The task was to determine the share of S replaced by Se that brings the density of AgGaS2 (I-42d) to 4.748 g/cm³ within 0.040 g/cm³. I used MACE-MPA-0 in MACE 0.3.16 for this. Please keep in mind that the runs are restricted to 0, 25, 50, 75 and 100 %.

The calculation at 100 %, the first of the series, gave 5.389 g/cm³. With the extreme setting of the first run giving too high a result, every remaining candidate lay on a single side of it. Of these, 75 % was tried next, and the calculation returned 5.203 g/cm³. A linear estimate based on the last two runs gives about 14 %, so I took the nearest available setting, 25 %. It gave 4.766 g/cm³. As this is within the tolerance, no further runs were needed. The search took three runs in total.